Minimum direct gap of crystals of space group R3m that contain oxygen and selection of a candidate

For 10 crystals of space group R3m that contain oxygen, the task is to find one whose minimum direct gap equals 3.731 eV within 0.200 eV, by calculating the minimum direct gap of single candidates in GPAW 26.7.0 with GLLB-SC. The crystal structures used here had previously been relaxed with PBEsol. The table below lists the candidates together with their mean atomic mass, which is available beforehand.

```json
[
  {"candidate": "NaCNO", "mean atomic mass (u)": 16.3},
  {"candidate": "ZrTiPb2O6", "mean atomic mass (u)": 64.9},
  {"candidate": "AgCNO", "mean atomic mass (u)": 37.5},
  {"candidate": "NaNbO3", "mean atomic mass (u)": 32.8},
  {"candidate": "LiCNO", "mean atomic mass (u)": 12.2},
  {"candidate": "SrHfO3", "mean atomic mass (u)": 62.8},
  {"candidate": "KCNO", "mean atomic mass (u)": 20.3},
  {"candidate": "PbTiO3", "mean atomic mass (u)": 60.6},
  {"candidate": "Ca3AsPO8", "mean atomic mass (u)": 27.2},
  {"candidate": "Sc2O3", "mean atomic mass (u)": 27.6}
]
```

Among crystals of space group R3m that contain oxygen, a higher mean atomic mass has mostly been found together with a smaller minimum direct gap in earlier results, and the search is guided accordingly.

LiCNO was calculated first and yielded 8.188 eV.

As the last result is too high, PbTiO3, with a higher mean atomic mass (60.6 u), was calculated next and gave 3.701 eV.

With this result inside the tolerance, the search among the crystals was concluded after two runs.